Using VASP with PBE+D3(BJ), 11 sheets that contain selenium are screened one at a time for a minimum direct gap of 1.31 eV, within 0.04 eV.

Known values of the mean nearest-neighbour distance, from earlier calculations, are as follows.

```
candidate                            form  mean nearest-neighbour distance (Å)
Sn5Se7S3                         2 layers                                2.658
WSeS                   parallel, S over W                                2.454
MoSeS                            5 layers                                2.445
InBi2SbTe3Se3                    2 layers                                2.857
BiSb5Te6Se3                      2 layers                                2.984
Mo2SeS3                          4 layers                                2.419
HfSn2Se6                     single layer                                2.702
Al2SeS         parallel, Se over a hollow                                2.383
Pt2SnSe5S                    single layer                                2.502
Bi2Sb2TeSe3S2                single layer                                2.813
PtSeS              turned 180°, S over Pt                                2.443
```

Guided by earlier results for sheets that contain selenium, where a larger mean nearest-neighbour distance mostly came with a smaller minimum direct gap, the search picks candidates accordingly.

The first candidate is HfSn2Se6, and its minimum direct gap comes out as 0.85 eV.

That is too low, so a crystal with a smaller mean nearest-neighbour distance is next: Pt2SnSe5S, with a mean nearest-neighbour distance of 2.502 Å. It gives 1.29 eV.

Target of 1.31 eV met. This crystal is the one the search was after.